Goal: find the pressure at which Ba2ZrTiO6 (P4/mmm) has a lattice parameter c of 8.111 Å, within 0.006 Å. We use PBEsol calculations in VASP 6.6.1. Values are available at 0, 2, 4, 6 and 8 GPa. Other settings have no entries.

At 0 GPa, the first run gives 8.141 Å.
The last value was too high. It is known that pressure usually shortens the lattice parameters. The next run therefore uses 2 GPa, and the result is 8.110 Å.
The result is within the tolerance, so no further run is needed.
For exactly 8.111 Å, interpolation between the runs gives about 1.94 GPa.